**Finding a crystal with a wanted band gap among crystals that contain germanium**

The question is which of 10 crystals that contain germanium reaches a band gap of 2.9 eV, with a tolerance of 0.2 eV. PBE0 calculations in VASP 6.6.1 test one candidate at a time. The calculations start from structures already relaxed with PBEsol.

The known mean atomic masses of the candidates are listed below.

```json
[
  {"candidate": "Mg4GeBr4", "structure": "P-43m", "mean atomic mass (u)": 54.4},
  {"candidate": "Si3GeO8", "structure": "Pmm2", "mean atomic mass (u)": 23.7},
  {"candidate": "Sr4GeBr4", "structure": "P-43m", "mean atomic mass (u)": 82.5},
  {"candidate": "Ca4GeBr4", "structure": "P-43m", "mean atomic mass (u)": 61.4},
  {"candidate": "ZrGeO4", "structure": "P2_1/c", "mean atomic mass (u)": 38.0},
  {"candidate": "Mg2SiGeN4", "structure": "Pc", "mean atomic mass (u)": 25.7},
  {"candidate": "Ti2Ni2SiGe", "structure": "P-4m2", "mean atomic mass (u)": 52.3},
  {"candidate": "TiGe3O8", "structure": "P-43m", "mean atomic mass (u)": 32.8},
  {"candidate": "MgGeO3", "structure": "R-3", "mean atomic mass (u)": 29.0},
  {"candidate": "Mg4GeSn", "structure": "P4/mmm", "mean atomic mass (u)": 48.1}
]
```

Earlier results for crystals that contain germanium link mean atomic mass and band gap: where the mean atomic mass is higher, the band gap is mostly smaller. This rule guides the search.

The first candidate is Mg4GeSn, and its band gap comes out as 1.0 eV.

The value falls short, so the next candidate has a lower mean atomic mass: TiGe3O8 (32.8 u), giving 3.0 eV.

This crystal is the one that was looked for, so the search ends here.